**Target c-axis product of resistivity and mean free path of Au5Sn (R32) via control of strain along [0001] under uniaxial stress**

Objective: find the strain along [0001] under uniaxial stress at which the c-axis product of resistivity and mean free path of Au5Sn (R32) reaches 20.3 ×10⁻¹⁶ Ω m² within 0.3 ×10⁻¹⁶ Ω m². Each run is a PBEsol calculation in the unnamed plane-wave code. Runs are available only at the following settings: 0, +0.8, +1.6 and +2.4 %.

Starting at 0 %, the result is 16.9 ×10⁻¹⁶ Ω m². Run 1 was made at an extreme setting, and its result was too low. The search therefore continues on one side only, with +0.8 %. Result: 18.2 ×10⁻¹⁶ Ω m². A straight line through the two most recent results crosses the target at approximately +2.09 %. Calculated at +2.4 %: 22.4 ×10⁻¹⁶ Ω m². Assuming a linear dependence between the last two runs gives +1.60 %. The closest setting available, +1.6 %, yields 20.4 ×10⁻¹⁶ Ω m². This value lies within the tolerance around the target of 20.3 ×10⁻¹⁶ Ω m², so the search stops here.